This entry determines the biaxial strain in the (0001) plane at which PbSbAsO6 (P312) attains a density of 6.79 g/cm³, within a tolerance of 0.01 g/cm³. The calculations use LDA and were run in VASP. It should be understood that results can be obtained solely at -2.4, -1.2, 0, +1.2 and +2.4 %.

At 0 %, the starting point, the result is 6.93 g/cm³.

The value obtained so far is too high. Since stretching a crystal usually lowers its density, the next run is made at +2.4 %, which gives 6.79 g/cm³. With 6.79 g/cm³ at +2.4 %, the target is met after two runs.